Searching crystals that contain gallium for a target band gap

Goal: among 10 crystals that contain gallium, one with a band gap of 1.179 eV, within 0.060 eV. Candidates run one by one with G0W0@PBE in VASP 6.6.1. Structures were relaxed beforehand with PBE. Candidates and their known mean atomic mass:

| candidate | structure | mean atomic mass (u) |
|---|---|---|
| GaAlN2 | I-42d | 31.18 |
| Al3Ga3AsP5 | P1 | 43.33 |
| GaInP2 | R3m | 61.62 |
| Ga3SbP2 | Imm2 | 65.48 |
| Al3GaSb4 | P-43m | 79.71 |
| Al5GaAs5P | Pm | 50.85 |
| AlGaCu2O4 | P-3m1 | 35.97 |
| Al3GaP2N2 | Pm | 30.08 |
| Na2AlGaO4 | P-3m1 | 25.84 |
| VGaC2 | P6_3mc | 36.17 |

The choice is guided by earlier results for crystals that contain gallium: where the mean atomic mass is higher, the band gap is mostly smaller. GaAlN2 first: 4.074 eV. The result is too high, so Al3GaSb4 follows, its mean atomic mass higher at 79.71 u. Result 0.917 eV. The value lies below the target, and a candidate with a lower mean atomic mass is taken: GaInP2 (61.62 u), which gives 1.209 eV. This crystal lies within tolerance of the target, and the search is complete.